Which of the crystals that contain indium meets a target bulk modulus

Among 10 crystals that contain indium, which one reaches a bulk modulus of 58 GPa, within 4 GPa? Calculations with MACE-MPA-0 in MACE 0.3.16 go through them one at a time.

For every candidate, earlier calculations provide the mean nearest-neighbour distance, listed below.

\begin{tabular}{lr}
\hline
candidate & mean nearest-neighbour distance (Å) \\
\hline
InNi2 (C2/m) & 2.4976 \\
In5As4P (Imm2) & 2.6403 \\
In4Te2SeS (Pm) & 2.7248 \\
LiMg2Sc3In2 (P-4m2) & 3.0308 \\
ScGa2InO6 (Imm2) & 2.0003 \\
In4As3N (P-43m) & 2.4043 \\
ZnIn2SiO6 (P-6m2) & 1.9208 \\
AlGaIn2O4 (P-6m2) & 2.0805 \\
InBi (wurtzite) & 2.9390 \\
GaInS3 (R32) & 2.4998 \\
\hline
\end{tabular}

In earlier results for crystals that contain indium, a lower bulk modulus mostly came with a larger mean nearest-neighbour distance, so the mean nearest-neighbour distance serves as a guide.

First up is LiMg2Sc3In2, which gives 50 GPa. Too low, so the next pick has a smaller mean nearest-neighbour distance. That is InBi, at 2.9390 Å, and it comes out at 33 GPa. The result for InBi moved away from the target, against the rule of thumb, so mean nearest-neighbour distance is not all that counts. The search goes on. Since the value falls short, we turn to In4Te2SeS, with a smaller mean nearest-neighbour distance of 2.7248 Å. The result is 16 GPa. Against the rule of thumb, In4Te2SeS took the result further from the target. Clearly mean nearest-neighbour distance is not the whole story, and we continue. Since the value falls short, we turn to In4As3N, with a smaller mean nearest-neighbour distance of 2.4043 Å. The result is 60 GPa. This is the crystal we were looking for, found after four runs.